Among 11 crystals with the fluorite structure, we seek one whose linear thermal expansion coefficient at 300 K equals 11.33 ×10⁻⁶/K within 0.60 ×10⁻⁶/K. The linear thermal expansion coefficient at 300 K is computed with PBEsol in VASP, for a single candidate per run. We begin from values obtained in earlier calculations. The formation energy of each candidate is shown below.

| candidate | formation energy (eV/atom) |
|---|---|
| PbF2 | -2.36 |
| SrF2 | -3.96 |
| NiGe2 | -0.23 |
| SrBr2 | -2.28 |
| CaH2 | -0.58 |
| LaH2 | -0.68 |
| IrSn2 | -0.32 |
| SrH2 | -0.55 |
| HgF2 | -1.41 |
| CaF2 | -3.97 |
| SrCl2 | -2.55 |

For crystals with the fluorite structure, earlier results indicate that the linear thermal expansion coefficient at 300 K is mostly smaller when the formation energy is higher. The next candidate is chosen with this in mind.

The first calculation, for LaH2, gives 5.33 ×10⁻⁶/K. We are below the target and go to a lower formation energy: the calculation for SrBr2, with a formation energy of -2.28 eV/atom, yields 24.75 ×10⁻⁶/K. From a linear estimate through the two most recent results, the target should lie at a formation energy of about -1.17 eV/atom. The next candidate is HgF2, with -1.41 eV/atom, and it gives 21.57 ×10⁻⁶/K. Here the search is closed with a negative result. The wanted crystal, aimed at 11.33 ×10⁻⁶/K, should have a formation energy from -1.41 eV/atom to -0.68 eV/atom, judging by the guiding rule and the data at hand. No untried candidate has a formation energy there. Of all three runs, the one closest to the goal gave 5.33 ×10⁻⁶/K for LaH2.